# Screening tin-doped crystals that contain phosphorus for a target change in volume per atom

The question is which of 14 tin-doped crystals that contain phosphorus has a change in volume per atom of 1.401 %, within 0.100 %. The change in volume per atom is calculated for one candidate at a time with MACE-MPA-0+D3(BJ) in MACE.

Earlier calculations provide distance to the site's neighbours for all candidates, as summarised below.

| candidate | crystal structure | defect | mean distance to neighbours (Å) |
|---|---|---|---|
| SbPO4 | P2_1/m | Sn-doped, cell of 24 atoms | 1.9501 |
| Pd3P2S8 | P-3m1 | Sn-doped, cell of 26 atoms | 2.4212 |
| Al5InP6 | Cm | Sn-doped, cell of 24 atoms | 2.5225 |
| AlGa5AsP5 | Pm | Sn-doped, cell of 24 atoms | 2.5250 |
| BeCdGe2P4 | I-4 | Sn-doped, cell of 40 atoms | 2.5322 |
| Al2Ga2AsP3 | Fmm2 | Sn-doped, cell of 32 atoms | 2.5369 |
| AlGaInP3 | P3m1 | Sn-doped, cell of 24 atoms | 2.5246 |
| CdGeP2 | I-42d | Sn-doped, cell of 32 atoms | 2.5109 |
| Al4Sb2AsP | Pm | Sn-doped, cell of 32 atoms | 2.6333 |
| Ga3In2As4P | R3m | Sn-doped, cell of 30 atoms | 2.6425 |
| Ga4In2AsP5 | Cm | Sn-doped, cell of 24 atoms | 2.5352 |
| LiZnPS4 | I-4 | Sn-doped, cell of 35 atoms | 2.3929 |
| Al3As2P | I-4m2 | Sn-doped, cell of 30 atoms | 2.6022 |
| Al6As3P2N | P31m | Sn-doped, cell of 36 atoms | 2.2081 |

Earlier results for tin-doped crystals that contain phosphorus indicate that those with a larger distance to the site's neighbours mostly have a smaller change in volume per atom, and the choice was guided by this. For Sn-doped SbPO4, taken as the first candidate, 3.600 % is obtained. This is too high, so a crystal with a larger distance to the site's neighbours is taken next: Sn-doped Al6As3P2N, with a distance to the site's neighbours of 2.2081 Å. It gives 1.451 %. A value of 1.451 % is found for Sn-doped Al6As3P2N, which meets the target. Two runs were made.